Finding the pressure that gives Cu2O (Pn-3m) a target minimum direct gap

We determine the pressure at which the minimum direct gap of Cu2O (Pn-3m) reaches 0.63 eV within 0.01 eV, using TPSS calculations in Quantum ESPRESSO 7.5. The structures used here come from relaxations with r2SCAN. Within this study, simulations are restricted to 0, 2, 4 and 6 GPa.

A first calculation at 0 GPa returns 0.54 eV. With the first run at an extreme setting falling short of the target, the search continues only toward the remaining side. At 2 GPa, the value is 0.57 eV. Linear estimation from the last two points suggests about 6.0 GPa, so 6 GPa is run next, yielding 0.63 eV. The result agrees with the target of 0.63 eV within the tolerance, and the search is complete.